Which of the crystals of space group P-43m that contain antimony has the wanted bulk modulus

Calculations in the unnamed code with PBEsol give the bulk modulus of one candidate at a time. The search covers 12 crystals of space group P-43m that contain antimony. The target is 173.66 GPa, within 5.00 GPa.

Below is the volume per atom of each candidate, taken from earlier calculations.

| candidate | volume per atom (Å³) |
|---|---|
| V4Fe4Bi3Sb | 16.450 |
| Al4SbAs3 | 24.341 |
| Ga4Sb3As | 27.026 |
| V4Fe4BiSb3 | 15.880 |
| Ga4SbAs3 | 24.096 |
| Ga4Sb3P | 26.219 |
| Zr3TiCo4Sb4 | 17.786 |
| In7Au4Sb | 23.680 |
| In4Sb3As | 32.959 |
| Ti4Co4SbAs3 | 14.737 |
| Lu3YNi4Sb4 | 19.874 |
| La4Pt4Bi3Sb | 26.683 |

The choice is guided by earlier results. In crystals of space group P-43m that contain antimony, a larger volume per atom mostly comes with a lower bulk modulus.

Candidate one is Al4SbAs3. Its calculated bulk modulus is 66.45 GPa. Below target, so the search turns to a smaller volume per atom. Ti4Co4SbAs3 has 14.737 Å³ and gives 172.49 GPa. That is close enough to 173.66 GPa. The search ends after two runs.